The task is to find which of 13 crystals of space group Cm has a mean nearest-neighbour distance of 2.2709 Å, within 0.0300 Å. For this, the mean nearest-neighbour distance of one candidate after another is calculated with MACE-MPA-0, using MACE 0.3.16.

Before the search is started, the mean atomic mass is known for every candidate, as shown below.

| candidate | mean atomic mass (u) |
|---|---|
| HfSiN2O | 50.1 |
| La2SiGeO7 | 44.6 |
| TaMo2Si5Ge | 65.1 |
| GaInBP3 | 48.0 |
| Al3InSbAs3 | 67.8 |
| GaB5P6 | 25.8 |
| GaIn2Sb2As | 103.0 |
| La5ScO9 | 58.9 |
| Ga5As4P | 67.9 |
| InAg2 | 110.2 |
| Si13Ge | 31.3 |
| Zr2Sn2SeS7 | 60.3 |
| Al4GaP5 | 33.3 |

For crystals of space group Cm, the mean atomic mass and the mean nearest-neighbour distance have mostly risen together in earlier results: a higher mean atomic mass went with a larger mean nearest-neighbour distance. The next candidate is chosen on this basis.

1. The first candidate is TaMo2Si5Ge, for which a mean nearest-neighbour distance of 2.6055 Å is obtained.
2. A lower mean atomic mass should bring the value down, so La2SiGeO7 is chosen, with 44.6 u. Its result is 1.8246 Å.
3. From the last two results, a straight line suggests a mean atomic mass of about 56.3 u. The candidate closest to this is La5ScO9, with 58.9 u, and a value of 2.2750 Å is found.

This result lies within the tolerance, and the search among the crystals is stopped here after three runs.